The task is to determine the thickness of a hydrogen-capped film with (11-20) faces that brings the minimum direct gap of Si3Ge (R3m) to 0.817 eV ± 0.030 eV, by calculations with PBEsol in the unnamed code. Runs can be performed at 5.8, 7.8, 9.7 and 11.6 Å and at no other settings.

A first calculation at 5.8 Å yields 1.383 eV.

A value too high at the extreme setting leaves settings on one side only. Of these, 7.8 Å comes next. Its result is 1.087 eV.

The target has not yet been reached in this direction, so 9.7 Å, further along, is tried next and gives 0.922 eV.

The direction was right and the step too short. At 11.6 Å, further on, the value is 0.825 eV.

This meets the tolerance. The search is complete.

For reference, the runs are tabulated below in the sequence in which they were carried out.

\begin{tabular}{lr}
\hline
thickness (Å) & minimum direct gap (eV) \\
\hline
5.8 & 1.383 \\
7.8 & 1.087 \\
9.7 & 0.922 \\
11.6 & 0.825 \\
\hline
\end{tabular}